In this exercise, the electron affinity of 10 films with (11-20) faces is calculated one at a time with PBE in VASP until one comes within 0.09 eV of 1.80 eV. Known from earlier calculations, the band gap of each candidate is given in the following table.

| candidate | crystal structure | film | band gap (eV) |
|---|---|---|---|
| CsKBr2(11-20) | R-3m | 5.0 Å | 4.1 |
| B2PN(11-20) | R3m | 8.7 Å | 0.3 |
| GaInSb2(11-20) | R3m | 9.1 Å | 0.6 |
| Si3C(11-20) | R3m | 3.4 Å | 0.8 |
| SiGe5(11-20) | P3m1 | 6.0 Å, H-capped | 1.3 |
| MgTiO3(11-20) | R-3 | 7.6 Å | 2.8 |
| Cd5Te4S(11-20) | R3m | 6.9 Å | 1.5 |
| LaAgO2(11-20) | P6_3/mmc | 7.7 Å | 2.5 |
| Ga4SbAsP2(11-20) | – | 8 Å, As at the surface | 1.2 |
| MgAl2N2(11-20) | R-3m | 9.1 Å | 0.8 |

Among films with (11-20) faces, earlier results show that a larger band gap mostly goes with a smaller electron affinity. We use this to choose the next candidate.

Starting with MgAl2N2(11-20), the result is 3.18 eV. The result is too high, so the search moves to a larger band gap. For LaAgO2(11-20), with 2.5 eV, the value is 1.85 eV. This crystal matches the target of 1.80 eV within the tolerance, so it is the one we were looking for.